Biaxial strain in the (0001) plane and the minimum direct gap of ZnGeO3 (R-3)

The biaxial strain in the (0001) plane is sought at which the minimum direct gap of ZnGeO3 (R-3) comes to 4.754 eV, to within 0.040 eV. Runs use HSE06 with the unnamed code. Structures used here come from an earlier relaxation with r2SCAN. The entries for this crystal cover -2.4, -1.2, 0, +1.2 and +2.4 % and no other settings.

At 0 %, the starting point, the result is 4.611 eV. The value lies below the target, and a probe at +1.2 % follows to find the direction. It returns 4.423 eV.

Drawing a straight line through the last two runs puts the target near -0.9 %. The closest available setting is -1.2 %, which gives 4.763 eV. This satisfies the tolerance. No more settings are tried.

The table below gives every run in the order it was made.

| strain (%) | minimum direct gap (eV) |
|---|---|
| 0 | 4.611 |
| 1.2 | 4.423 |
| -1.2 | 4.763 |